Which of 10 crystals that contain hafnium has a formation energy of -3.45 eV/atom, within 0.10 eV/atom? We calculate the formation energy with r2SCAN in VASP, one candidate at a time.

The following table collects the mean nearest-neighbour distance of the candidates, as obtained in earlier calculations.

| candidate | structure | mean nearest-neighbour distance (Å) |
|---|---|---|
| Zr3Hf2C5 | R-3m | 2.3350 |
| Zr5HfSi2O16 | I-4m2 | 1.8985 |
| HfV3O8 | C2/m | 1.9302 |
| KLaHf2O6 | I-42m | 2.1802 |
| Sr2HfSe4 | I4/mmm | 2.7130 |
| Hf2TiSiO8 | Cmm2 | 1.8910 |
| Hf3W2MoN6 | P-62m | 2.1785 |
| HfCu2 | I4/mmm | 2.6288 |
| HfTiAsC | P3m1 | 2.3397 |
| ZrHfTi2O8 | Pmm2 | 1.9795 |

For crystals that contain hafnium, earlier results suggest that the formation energy is mostly higher where the mean nearest-neighbour distance is larger. We use this as a guide.

HfV3O8 is the first candidate. Its result is -2.92 eV/atom. Because the last result is too high, the next choice is Hf2TiSiO8, a crystal with a smaller mean nearest-neighbour distance (1.8910 Å). It gives -3.42 eV/atom. With this result inside the tolerance, the search stops here, after two runs.